The task is to find, among 9 films that contain arsenic, one with an ionisation energy of 4.75 eV ± 0.03 eV. The candidates are calculated one after another with PBE in CP2K.

Earlier calculations give the following values of mean nearest-neighbour distance for the candidates.

| candidate | crystal structure | film | mean nearest-neighbour distance (Å) |
|---|---|---|---|
| Ga2SbAs(11-20) | R3m | 8.3 Å | 2.5378 |
| BAs(110) | zinc blende | 16.9 Å | 2.0682 |
| SrNi2As2(101) | I4/mmm | 3.9 Å | 2.4355 |
| Al2GaAs2P(11-20) | P3m1 | 5.9 Å | 2.4210 |
| GaInSbAs(11-20) | R3m | 6.5 Å | 2.6186 |
| Ga2AsP(11-20) | R3m | 5.9 Å | 2.4026 |
| AlAs(110) | zinc blende | 12.2 Å | 2.4650 |
| AlGaAsN(11-20) | P3m1 | 3.5 Å | 1.9771 |
| In3SbAsP(010) | Imm2 | 4.4 Å | 2.6199 |

For films that contain arsenic, earlier results suggest that a larger mean nearest-neighbour distance usually comes with a lower ionisation energy, so the choice follows that trend.

We start with AlGaAsN(11-20), which gives 5.35 eV.

A candidate with a larger mean nearest-neighbour distance should bring the value down. The next one is Al2GaAs2P(11-20), whose mean nearest-neighbour distance is 2.4210 Å, and it gives 5.29 eV.

This is too high, so a crystal with a larger mean nearest-neighbour distance is taken next: In3SbAsP(010), with 2.6199 Å. It gives 4.75 eV.

This matches the target of 4.75 eV within the tolerance. The crystal sought has been found.